The aim is a lattice parameter a of 4.5329 Å for HfN (rock salt), within 0.0010 Å, by changing the share of Hf replaced by Cd. Each setting was calculated with r2SCAN, using the unnamed plane-wave code. One thing to be aware of is that the setting cannot be varied freely. Runs are possible at 0, 3.7, 6.25 and 12.5 % and at no other values.

A first run at 12.5 % gives 4.5541 Å. Starting at an extreme setting has a useful consequence here: the value was too high, so every remaining candidate lies on the same side. The next run used 6.25 % and returned 4.5399 Å. If the value changed linearly, the target would be reached near 3.2 %. So the next run is at 3.7 %, the nearest setting available, giving 4.5334 Å. This is close enough to the target of 4.5329 Å, and the search ends after three runs.